# Finding a target density among crystals that contain thallium

Among 10 crystals that contain thallium, we looked for one with a density of 5.81 g/cm³, within 0.20 g/cm³. The density was calculated with WC in GPAW, candidate by candidate. Each candidate came with a known mean atomic mass, shown below.

| candidate | mean atomic mass (u) |
|---|---|
| HfTlIrRu (F-43m) | 169 |
| TlCu2BSe4 (I-4) | 82 |
| TlBiS2 (R-3m) | 119 |
| TlF (CsCl type) | 112 |
| TlBiSe2 (R-3m) | 143 |
| NaGa2TlTe4 (I422) | 110 |
| GaTlTe2 (I4/mcm) | 132 |
| NaZn2TlF6 (Pmm2) | 47 |
| LiMg2Tl (Heusler) | 65 |
| TlBiTe2 (R-3m) | 167 |

The choice followed earlier results for crystals that contain thallium. In these, the density was mostly higher where the mean atomic mass was higher. HfTlIrRu was calculated first. The density was 16.64 g/cm³. Too high. The next candidate needed a lower mean atomic mass. NaZn2TlF6 had 47 u and gave 5.88 g/cm³. This was the crystal we were looking for. The search stopped.